Density of states near the Fermi level among films that contain titanium

Using PBE in Quantum ESPRESSO 7.5, the density of states near the Fermi level of 10 films that contain titanium is calculated one candidate at a time until one lies within 0.050 states/eV per atom of 1.050 states/eV per atom.

Values of the mean nearest-neighbour distance for all candidates were available from earlier calculations and are collected below.

\begin{tabular}{lrrr}
\hline
candidate & crystal structure & film & mean nearest-neighbour distance (Å) \\
\hline
ZrTiCu2(110) & P4/mmm & 4.4 Å & 2.555 \\
Ti2Nb5(110) & C2/m & 13.5 Å & 2.720 \\
TiN(001) & rock salt & 12.8 Å & 2.076 \\
TiW(010) & Cmmm & 6.8 Å & 2.700 \\
Ti2CrN3(110) & I4/mmm & 6.3 Å & 2.031 \\
Ti3CoO2(10-10) & – & 10 Å, Co at the surface & 2.092 \\
Ti5CN4(010) & Immm & 4.3 Å & 2.060 \\
Zr4TiC5(100) & C2/m & 14.2 Å & 2.212 \\
Zr2Ti3N5(100) & C2/m & 18.0 Å & 2.095 \\
Hf2TiN3(001) & Immm & 14.2 Å & 2.170 \\
\hline
\end{tabular}

For films that contain titanium, earlier results indicate that the density of states near the Fermi level is mostly higher where the mean nearest-neighbour distance is larger. The choice of candidates follows this. The search begins with Ti2CrN3(110). Its density of states near the Fermi level is 0.286 states/eV per atom. Being below the target, this calls for a larger mean nearest-neighbour distance. ZrTiCu2(110), at 2.555 Å, gives 1.460 states/eV per atom. The value is too high, so we turn to Zr4TiC5(100), whose mean nearest-neighbour distance is smaller at 2.212 Å. Its result is 0.367 states/eV per atom. After three runs, the search was closed without finding the sought crystal. The results indicate that a match requires mean nearest-neighbour distance from 2.212 Å to 2.555 Å. None of the candidates not yet computed lies within these bounds. The best result was 1.460 states/eV per atom, obtained for ZrTiCu2(110).